The aim is to find, among 12 crystals of two elements, one with an electronic permittivity of 6.06 within 0.20. Candidates are calculated one by one using r2SCAN+D3(BJ)-ATM in the unnamed plane-wave code. For reference, the table below lists the minimum direct gap of every candidate, taken from earlier calculations.

```
candidate             minimum direct gap (eV)
HgO (P3_221)                            1.812
HfS2 (P2_1/c)                           1.577
SnO2 (I-42d)                            2.911
GaN (wurtzite)                          2.395
GaS (P6_3mc)                            2.270
ZnSe (P4_2/mnm)                         2.058
CdS (wurtzite)                          1.661
ZnSe (zinc blende)                      1.920
CaCl2 (R-3m)                            6.275
V2O5 (Pmmn)                             2.415
Rb2Se (antifluorite)                    2.569
GaSe (P6_3mc)                           1.490
```

The search draws on a trend seen in earlier results for crystals of two elements, where a larger minimum direct gap mostly comes with a lower electronic permittivity.

First, HfS2 is calculated, giving 9.57. Too high. The next choice is SnO2, whose minimum direct gap of 2.911 eV is larger, and it yields 2.81. A linear estimate from the last two results suggests a minimum direct gap of roughly 2.270 eV. The nearest remaining candidate is GaS, at 2.270 eV, which yields 5.82. Linear estimate for the minimum direct gap at the target: about 2.219 eV. Nearest remaining candidate: ZnSe (P4_2/mnm), at 2.058 eV, giving 6.02. This crystal meets the target of 6.06, which concludes the search after four runs.